### Matching a target mean nearest-neighbour distance across crystals of space group Cm that contain sulfur

This page follows a search among 9 crystals of space group Cm that contain sulfur for a mean nearest-neighbour distance of 2.6050 Å, within 0.0200 Å. Each candidate gets its own PBEsol calculation in VASP 6.6.1. For each candidate we already know the mean atomic mass, as listed below.

```
candidate      mean atomic mass (u)
Hg4Se3S                         134
Mg2Zn2Te3S                       74
Sc2AlGaS5O                       36
Zr3Hf3S2N6O                      65
HfSnSe2S2                        87
La4C4S3O                         60
TiSn3Te2Se2S4                    79
ZnCoS2                           47
As2Te2S                          87
```

Earlier results for crystals of space group Cm that contain sulfur show that those with a higher mean atomic mass mostly have a larger mean nearest-neighbour distance. We use this to guide the choice.

We start with ZnCoS2, which gives 2.2201 Å.

Since the value is too low, we try HfSnSe2S2, which has a higher mean atomic mass (87 u). It gives 2.5791 Å.

The result is too low. Next comes Hg4Se3S, whose mean atomic mass is higher at 134 u, and it yields 2.6079 Å.

This is the crystal we look for, and no further candidates are needed.